# Biaxial strain in the (0001) plane needed for a chosen mean nearest-neighbour distance in WTeSe (P-3m1)

The mean nearest-neighbour distance of WTeSe (P-3m1) should come to 2.617 Å, within 0.001 Å. I search over the biaxial strain in the (0001) plane, with SevenNet-0+D3(BJ) in SevenNet. Runs are possible at -1, 0, +1 and +2 % only.

The first run, at -1 %, gives 2.601 Å. Current result: too low. Because stretching a crystal usually moves its atoms apart, the next setting is 0 %. It gives 2.606 Å. The last two points, joined by a straight line, put the target near +2.2 %. Closest available: +2 %. It gives 2.617 Å. This is close enough to 2.617 Å. The search ends after three runs.